At which pressure does Si5Ge (Pmma) have a lattice parameter c of 5.433 Å, within 0.004 Å? This is determined with Tersoff calculations in LAMMPS 22 Jul 2025. Runs are possible only at 0, 1.5, 3 and 4.5 GPa.

The first run, at 4.5 GPa, gives 5.384 Å. The current value is too low, and pressure usually shortens the lattice parameters. The search therefore moves to 3 GPa. The result there is 5.409 Å. A straight-line estimate gives about 1.6 GPa. The nearest setting, 1.5 GPa, yields 5.435 Å. That meets the target within the tolerance. The search stops here after three runs.